## Crystals of space group I4/m screened for a target net spin moment per atom

The question is this. Which of 8 crystals of space group I4/m has a net spin moment per atom of 0.10 μB, within 0.01 μB? The net spin moment per atom is calculated for one candidate at a time, with PBE in SIESTA. We begin with known results. Earlier calculations provide the density of states at the Fermi level of each candidate, as listed below.

```
candidate,DOS at the Fermi level (states/eV per atom)
Sr2ZrRuO6,0.283
TiRuPb2O6,0.266
Sr2NiIrO6,0.190
Sr2TiRuO6,0.228
Y2ScTiO6,0.435
La2ScTiO6,0.442
Ca2TiRuO6,0.260
Lu2ScTiO6,0.458
```

For crystals of space group I4/m, earlier results indicate that the density of states at the Fermi level and the net spin moment per atom tend to move in opposite directions. This informs which candidate to try.

The starting candidate is Ca2TiRuO6. The value obtained is 0.20 μB. Too high. We move to a higher density of states at the Fermi level and select Sr2ZrRuO6, with 0.283 states/eV per atom. There the value is 0.20 μB. The result lies above the target. We therefore turn to a crystal with a higher density of states at the Fermi level: La2ScTiO6, at 0.442 states/eV per atom. Its value is 0.09 μB. This crystal meets the requirement, and the search ends.